Which of the point defects in crystals that contain aluminium has the wanted substitution energy

Target: a substitution energy of 0.90 eV, within 0.10 eV. Candidates: 10 point defects in crystals that contain aluminium. Each is calculated in turn with PBEsol in VASP 6.6.1. Earlier calculations give the change in volume per atom of each candidate:

```
candidate    crystal structure                                                                defect  change in volume (%)
Al3AsP2                   P3m1                                            Ti-doped, cell of 24 atoms                  0.68
Ga3AlN4                   P3m1                                             P-doped, cell of 32 atoms                  4.29
InAlN2                     R3m                                            Sn-doped, cell of 28 atoms                  0.53
AlGa5N6                     Cm                                             O-doped, cell of 36 atoms                  1.22
Al2GaAsP2                 P3m1                                            Zn-doped, cell of 24 atoms                 -0.46
AlGaInN3                  Imm2                                            Si-doped, cell of 30 atoms                 -2.52
V3Al                     Pm-3n                                            Cd-doped, cell of 32 atoms                  1.02
AlGaPN                      Pm                                            Ge-doped, cell of 32 atoms                  4.11
AlGa5Sb3As3                 R3                                            Fe-doped, cell of 24 atoms                 -1.23
Al3Pt2                   P-3m1  Sn-doped, −0.8% biaxial strain in the (0001) plane, cell of 45 atoms                  0.58
```

Among point defects in crystals that contain aluminium, a larger change in volume per atom has mostly gone with a higher substitution energy in earlier results. The choice follows this trend.

Cd-doped V3Al comes first. Its substitution energy is 1.48 eV. The result exceeds the target, so a crystal with a smaller change in volume per atom follows. Sn-doped InAlN2, with 0.53 %, gives 0.66 eV. A linear estimate from the last two results gives a change in volume per atom of about 0.67 %. The closest remaining candidate is Ti-doped Al3AsP2, with 0.68 %. It gives 0.94 eV. With 0.94 eV, Ti-doped Al3AsP2 meets the target of 0.90 eV.